MnFe2Co2Ni7 (Amm2): search over biaxial strain in the (001) plane for a target maximum atomic spin moment

Calculations with PBEsol in VASP were used to find the biaxial strain in the (001) plane that brought the maximum atomic spin moment of MnFe2Co2Ni7 (Amm2) to 2.956 μB, within 0.008 μB. Only the settings -3.6, -2.4, -1.2 and 0 % were available for runs.

Started at 0 %. Result: 3.009 μB. The first run had used a setting at one end of the range, and its result was too high. Only settings on one side were left, so -2.4 % came next. It gave 2.907 μB.

The last two results, joined by a straight line, put the target near -1.2 %. The next run was at -1.2 %, the closest available, and gave 2.960 μB. The run at -1.2 % gave 2.960 μB, which met the target of 2.956 μB. This took three runs.